## Matching a set value of density in a screen of crystals of space group Pnma

Among 12 crystals of space group Pnma, one with a density of 6.3 g/cm³, within 0.1 g/cm³, was sought. The density was calculated for one candidate at a time with the unnamed code at the LDA level.

Known values of the mean atomic mass for the candidates are listed as follows.

```
candidate  mean atomic mass (u)
Sb2S3                      67.9
ZrGe                       81.9
Ni2Si                      48.5
ZrP2                       51.1
SnSe                       98.8
BaZrS3                     64.9
CaTiO3                     27.2
PtGe                      133.9
HC2Cl5                     25.3
SnS                        75.4
SnO2                       50.2
NiSi                       43.4
```

The selection is guided by earlier results for crystals of space group Pnma, in which a higher mean atomic mass mostly went with a higher density. The calculations began with SnO2, whose density came out as 7.9 g/cm³. A result above the target was obtained, so CaTiO3 was selected, having a lower mean atomic mass of 27.2 u. The calculation gave 4.2 g/cm³. A linear estimate from the last two results indicated a mean atomic mass of about 40.3 u. The nearest remaining candidate, NiSi (43.4 u), yielded 6.3 g/cm³. This crystal is therefore the one that was sought, and the search is ended.